The question was at which shear strain between [100] and [001] Li2CdSiTe4 (I-4) would have a band gap of 1.84 eV, to within 0.01 eV. Calculations with r2SCAN in the unnamed plane-wave code were used to answer it. We were able to run the calculations at 0, +2.25, +4.5 and +6.75 % and at no other settings.

At +2.25 %, the first calculation gave 2.01 eV. The value was above the target. Since one run could not show the direction, a second run was made at 0 %, which gave 2.05 eV. Since the last step went in the wrong direction, the next run was made on the other side, at +6.75 %, and gave 1.84 eV. This met the target: at +6.75 %, the value was 1.84 eV, after three runs in total.